**Substitution energy as a selection criterion for point defects in crystals that contain boron**

Which of 13 point defects in crystals that contain boron has a substitution energy of -1.55 eV, within 0.30 eV? The substitution energy is calculated with PBE in the unnamed plane-wave code, one candidate at a time. The table below gives the distance to the site's neighbours of every candidate, taken from earlier calculations.

```
candidate   crystal structure                      defect  mean distance to neighbours (Å)
Mo3B                     Cmcm   C-doped, cell of 24 atoms                           2.3279
ReB2                 P6_3/mmc  Se-doped, cell of 24 atoms                           2.1028
Sc3InB                  Pm-3m   C-doped, cell of 35 atoms                           2.2874
AlB2P3                 Cmc2_1  Si-doped, cell of 72 atoms                           2.3118
InBTeF4                 F-43m  Br-doped, cell of 28 atoms                           3.2813
TiB                      Pnma   C-doped, cell of 32 atoms                           1.7337
BSb               zinc blende  Si-doped, cell of 32 atoms                           2.5399
V5SiB2                 I4/mcm  Hf-doped, cell of 32 atoms                           2.3779
GaBO3                    R-3c  Cd-doped, cell of 40 atoms                           2.0484
SrSnB2O6                  R-3  In-doped, cell of 40 atoms                           2.1753
B2PN                     P3m1  Si-doped, cell of 36 atoms                           1.9358
GaInBAs3                 P3m1  Sn-doped, cell of 24 atoms                           2.4914
AlGaInBSb4                 Cm  Si-doped, cell of 32 atoms                           2.6899
```

For point defects in crystals that contain boron, earlier results suggest that a larger distance to the site's neighbours usually comes with a lower substitution energy, so the choice follows that trend. The calculation for Se-doped ReB2, the first candidate, gives a substitution energy of 5.15 eV. The result is above the target. The next candidate should have a larger distance to the site's neighbours, and Br-doped InBTeF4 (distance to the site's neighbours 3.2813 Å) gives -1.44 eV. This crystal is the one sought, and the search ends.